Adjusting biaxial strain in the (11-20) plane to reach a target mean nearest-neighbour distance in In5SbP4 (R3m)

The question is at which biaxial strain in the (11-20) plane the mean nearest-neighbour distance of In5SbP4 (R3m) reaches 2.5929 Å, within 0.0030 Å. We answer it with PBEsol calculations in VASP. Keep in mind that the calculations are available at -2, -1, 0, +1 and +2 % and at no other settings.

At 0 %, the result is 2.5680 Å. The current value is too low, and stretching a crystal usually moves its atoms apart. This points to +1 % as the next setting. The run gives 2.5803 Å. A straight line through the last two runs reaches the target at about +2.0 %. The nearest available setting is +2 %, which gives 2.5949 Å. This falls inside the tolerance, so no further runs are needed. In total the search took three runs.